## Target effective hole mass: a search among crystals that contain aluminium

Among 15 crystals that contain aluminium, we look for one whose effective hole mass lies within 0.06 mₑ of 0.42 mₑ. The calculations use VASP 6.6.1 at the PBE level, one candidate at a time.

For reference, the table below lists the minimum direct gap of every candidate, taken from earlier calculations.

```
candidate           minimum direct gap (eV)
SrZrAl2O6 (P4/mmm)                     2.31
Al2GaAs2P (Cm)                         1.59
Al2Ga3As3P2 (R3m)                      0.92
Al4InSb5 (R3m)                         0.64
BaHfAl2O6 (Imm2)                       3.90
TaAlO4 (Cmmm)                          1.86
Al7Sb5As2 (R3m)                        0.34
Al3Sb2As (Imm2)                        1.01
ScAl2GaN4 (Cm)                         3.15
TaAl3O7 (Cmmm)                         1.51
Al2BAsN4 (Pm)                          2.36
Sc3AlN4 (C2/m)                         1.34
Al6SbAs4P (Cm)                         1.40
Al2GaIn2As5 (Cm)                       0.37
ScAl2BiO6 (R32)                        2.50
```

Earlier results for crystals that contain aluminium show that those with a larger minimum direct gap mostly have a larger effective hole mass, and this guides the choice of the next candidate.

The search starts with BaHfAl2O6. Its effective hole mass comes out at 1.19 mₑ.

The result lies above the target. We therefore move to a smaller minimum direct gap and try ScAl2BiO6 (2.50 eV), which gives 1.34 mₑ.

The result for ScAl2BiO6 moved away from the target, contrary to the rule of thumb, so the minimum direct gap does not determine the outcome on its own. The search continues. Since the value is too high, Al3Sb2As is tried next because of its smaller minimum direct gap of 1.01 eV. Its result is 0.18 mₑ.

The last two results, joined by a straight line, indicate a minimum direct gap of around 1.32 eV. The closest candidate still available is Sc3AlN4 (1.34 eV). Its result is 0.40 mₑ.

This crystal meets the target of 0.42 mₑ, which concludes the search after four runs.